At which biaxial strain in the (110) plane does Sr2TiO4 (I4/mmm) reach a maximum zone-centre phonon frequency without LO shift of 574 cm⁻¹, within 3 cm⁻¹? Runs with PBE in VASP answer this. The grid of settings is fixed at -2, -1, 0, +1 and +2 %, so every run has to use one of these.

The starting run, at 0 %, yields 537 cm⁻¹.
Too low, and the direction is not yet known. Second run at −1 %: 554 cm⁻¹.
The last two runs put the target at about −2.2 % on a straight line. The closest setting, −2 %, gives 573 cm⁻¹.
The target is met within tolerance after three runs. No further runs.